Calculations with PBEsol in GPAW were used to find the thickness of a film with (11-20) faces at which the mean nearest-neighbour distance of Na3LiS4 (P-6m2) is 2.378 Å, within 0.002 Å. Only 4.3, 6.5, 8.6 and 10.8 Å can be run, and nothing in between.

A first run at 10.8 Å yields 2.421 Å. Too high at the extreme setting means the remaining settings are all on one side. The next run uses 6.5 Å and returns 2.401 Å.

Not far enough yet, so further along at 4.3 Å. Result: 2.377 Å. The target was 2.378 Å, and this result is within the tolerance, which ends the search.

Each run mentioned above is listed below, in the order it was performed.

| thickness (Å) | mean nearest-neighbour distance (Å) |
|---|---|
| 10.8 | 2.421 |
| 6.5 | 2.401 |
| 4.3 | 2.377 |